## Maximum zone-centre vibration frequency of Al2Ga2InAs5 (Cm) as a function of share of As replaced by P

Which share of As replaced by P gives Al2Ga2InAs5 (Cm) a maximum zone-centre vibration frequency of 413.3 cm⁻¹, within 1.0 cm⁻¹? Runs with MACE-MPA-0 in MACE settle it. The available settings are 20, 60, 80 and 100 %, and no others can be run.

Starting at 100 % gives 418.5 cm⁻¹.

Starting at the extreme setting left a value that is too high. Every remaining setting lies on one side. The next run uses 80 % and gives 413.3 cm⁻¹.

This meets the target of 413.3 cm⁻¹ within the tolerance, and the search ends after two runs.